The target is a minimum direct gap of 2.596 eV for Li2Nb4O11 (C2/m), within 0.008 eV. The setting to vary is the pressure. Each run uses PBE+D3(BJ) in VASP. The choice of setting is limited to 0, 3, 6, 9 and 12 GPa.

The first run is at 3 GPa. It gives 2.639 eV. The value is above the target. The direction is not yet known. A second run at 0 GPa gives 2.679 eV. From the last two runs, a straight line puts the target at about 6.2 GPa. The nearest setting is 6 GPa. There we get 2.600 eV. This is within the tolerance. The search ends.